We seek the biaxial strain in the (11-20) plane at which NaRhO2 (R-3m) has a volume per atom of 11.74 Å³ (tolerance 0.02 Å³). The volume per atom is calculated with PBE, using SIESTA 5.4.2. We may carry out runs at 0, +1, +2 and +3 % and at no intermediate or additional settings.

Run 1 at 0 %: 11.25 Å³. So far the result is too low, and stretching a crystal usually gives it more volume. This points to +2 %, where we obtain 11.57 Å³. A straight line through the last two runs reaches the target at about +3.1 %. The nearest available setting is +3 %, which gives 11.74 Å³. This falls within the tolerance, which ends the search.